Here the question is which of 12 crystals of three elements reaches a bulk modulus of 212.76 GPa, within 9.00 GPa. We answer it by calculating one candidate after another with PBEsol in the unnamed plane-wave code.

The following table reports the volume per atom of each candidate as known from earlier calculations.

```
candidate  structure  volume per atom (Å³)
LaH2F         P6/mmm                17.148
Ti2AlMo       P4/mmm                15.673
Ti3TaC4        Pm-3m                10.186
Ti3NbGe2        I4mm                15.851
Ti2Al5Mo      P4/mmm                15.320
VMoGe4          Cmme                14.566
NbAlC2          R-3m                10.338
Nb2AlN      P6_3/mmc                13.737
Ga7InSb8       F-43m                29.337
ZnMoN2      P6_3/mmc                 9.646
Sr4Te3S        Pm-3m                33.918
Na2PdC2        P-3m1                17.912
```

Among crystals of three elements, a larger volume per atom mostly goes with a lower bulk modulus, as earlier results show. The search uses this to pick candidates.

1. For the first candidate, Na2PdC2, the calculation gives 48.79 GPa.
2. The value lies below the target, and Ti3TaC4, with a smaller volume per atom of 10.186 Å³, comes next. The calculation yields 290.23 GPa.
3. From the last two results, a linear estimate places the target at a volume per atom of about 12.665 Å³. We choose Nb2AlN, whose volume per atom of 13.737 Å³ is nearest, and obtain 206.52 GPa.

This meets the target of 212.76 GPa, so this crystal is the one sought.